## Search of crystals of space group Imm2 by Fermi velocity

Which of 15 crystals of space group Imm2 has a Fermi velocity of 9.773 ×10⁵ m/s, within 0.300 ×10⁵ m/s? The Fermi velocity is calculated for one candidate at a time, with r2SCAN in VASP. The geometries used here were relaxed with another method, PBEsol.

Each candidate's mean atomic mass is known in advance. It is given below.

| candidate | mean atomic mass (u) |
|---|---|
| InAgBi | 144 |
| PtRu3 | 125 |
| Ta2SeC | 113 |
| FeNiPd | 74 |
| VWN2 | 66 |
| NiPtMo | 117 |
| ZrVN2 | 43 |
| Ni3Pd | 71 |
| Co2NiCu | 60 |
| HfVN2 | 64 |
| Co3Pd | 71 |
| AlCuPt | 95 |
| CoCuAg | 77 |
| AlCuAg | 66 |
| ZrMoP2 | 62 |

The rule for crystals of space group Imm2 is simple. A higher mean atomic mass mostly comes with a higher Fermi velocity. So mean atomic mass guides the search. ZrMoP2 is calculated first. Its Fermi velocity is 2.768 ×10⁵ m/s. The result is below the target. We pick a crystal with a higher mean atomic mass. This is PtRu3, at 125 u. It gives 4.126 ×10⁵ m/s. Too low. Next is InAgBi, whose mean atomic mass is higher (144 u). The result is 9.710 ×10⁵ m/s. The result meets 9.773 ×10⁵ m/s. This is the crystal we sought, found after three runs.